# Finding the biaxial strain in the (11-20) plane that gives GaInAsN (R3m) a chosen strain normal to the plane

At what biaxial strain in the (11-20) plane does the strain normal to the plane of GaInAsN (R3m) reach −1.11 %, to within 0.30 %? We answer this with calculations using PBEsol in VASP 6.6.1. The choice is restricted to -2, -1, +1 and +2 %, since these are the only settings at which a run can be made.

The first run, at +2 %, gives −2.69 %. So far the value is too low. Physics gives a clear hint here: a crystal that is stretched in a plane usually gets thinner across it. Following that hint, we move to −1 % and obtain 1.77 %. By a straight-line estimate from the two latest runs, we need about +0.9 %. The closest setting is +1 %, which gives −1.24 %. This meets the tolerance, and no further runs are needed.

The table below lists all runs described above, in the order in which they were carried out.

```json
[
  {"strain (%)": 2, "normal strain (%)": -2.69},
  {"strain (%)": -1, "normal strain (%)": 1.77},
  {"strain (%)": 1, "normal strain (%)": -1.24}
]
```